Using PBEsol in SIESTA 5.4.2, we look for the strain along [001] under uniaxial stress that gives AlAu2 (I4/mmm) a mean nearest-neighbour distance of 2.7340 Å, within 0.0007 Å. Calculations are available only at the following settings: -3, -2, -1 and 0 %.

The first run, at 0 %, gives 2.7214 Å.

A value that is too low at the very edge of the range leaves only one side to search. Of the settings on that side, -2 % comes next. It gives 2.7328 Å.

This is closer, but not yet close enough. Going further in the same direction, to -3 %, we obtain 2.7345 Å.

That is within the tolerance, and the search stops here.

Exactly 2.7340 Å would lie, by interpolation between the runs, at about -2.71 %.